Determination of the share of In replaced by Al that yields a target volume per atom in Ga5In3As8 (Cm)

We determine the share of In replaced by Al at which the volume per atom of Ga5In3As8 (Cm) reaches 25.9 Å³ to within 0.1 Å³, using PBE calculations performed with VASP. Calculations could be carried out only at 0, 33.3, 66.7 and 100 %.

At 100 %, the first result is 23.7 Å³.

A result that is too low at the outermost setting leaves only one direction open. The subsequent run therefore used 66.7 %, for which the value was 24.4 Å³.

The change was in the correct direction yet insufficient. Continuing to 0 % yields 25.9 Å³.

The result agrees with the target of 25.9 Å³ within the tolerance, which concludes the search.